Problem: find the biaxial strain in the (0001) plane at which the density of WMoTeS3 (P3m1) reaches 7.573 g/cm³ within 0.030 g/cm³. The density is calculated with PBE+D3(BJ) in VASP 6.6.1. Only the settings -4.5, -3, -1.5 and 0 % can be computed.

At 0 % the calculation yields 7.407 g/cm³.

The current result is too low, and stretching a crystal usually lowers its density. The search therefore moves to -1.5 %. Result: 7.593 g/cm³. The value at -1.5 %, 7.593 g/cm³, satisfies the target of 7.573 g/cm³.